This section looks at the maximum atomic spin moment of Mn (bcc). We look for the pressure where it equals 0.742 μB, within 0.005 μB. All runs use PBE in GPAW. The runs are limited to 0, 3, 6 and 9 GPa.

The first result, at 0 GPa, is 0.808 μB. The search started at one end of the range, and the result was too high. That leaves only the settings on one side. I chose 3 GPa for the next run. The result was 0.777 μB. We draw a straight line through the last two results. It meets the target at about 6.4 GPa. So we run at 6 GPa, the closest available setting, and get 0.745 μB. That is close enough to the target of 0.742 μB. The search stops here.